# Searching crystals that contain arsenic for a chosen band gap

In this example, the question is which of 10 crystals that contain arsenic has a band gap of 1.999 eV, within 0.090 eV. We calculate the band gap for one candidate at a time, using HSE06 in VASP. Before these calculations, the crystal structures had been relaxed with PBE.

Before starting, here is the mean atomic mass of each candidate, which is already known.

| candidate | structure | mean atomic mass (u) |
|---|---|---|
| Al4AsP3 | Cm | 34.47 |
| Al3Ga2Sb3As2 | Cm | 73.55 |
| AlGaIn2Sb2As2 | Pm | 89.96 |
| MgSnAs2 | P3m1 | 73.21 |
| GaInAsN | Pmm2 | 68.37 |
| AlGaIn2AsP3 | Pmm2 | 61.77 |
| Ga2In2AsP3 | R3m | 67.12 |
| TaAs | rock salt | 127.94 |
| Al2BAsN4 | Pm | 24.47 |
| Al2AsN | P3m1 | 35.72 |

What do earlier results for crystals that contain arsenic tell us? Mostly, a higher mean atomic mass goes together with a smaller band gap, and we will let this guide the choice.

As a first try, GaInAsN gives 0.000 eV. This is too low, so a crystal with a lower mean atomic mass is taken next: Al4AsP3, with 34.47 u. It gives 2.195 eV. Using a straight line through the two latest results, the estimate is a mean atomic mass of about 37.50 u. Of the candidates left, Al2AsN (35.72 u) is closest, and its result is 0.000 eV. So far the search has not found a match. From the results and the rule that guided the search, the crystal we want should have a mean atomic mass between 34.47 u and 35.72 u, yet none of the remaining candidates falls in that range. The closest result came from Al4AsP3, with 2.195 eV.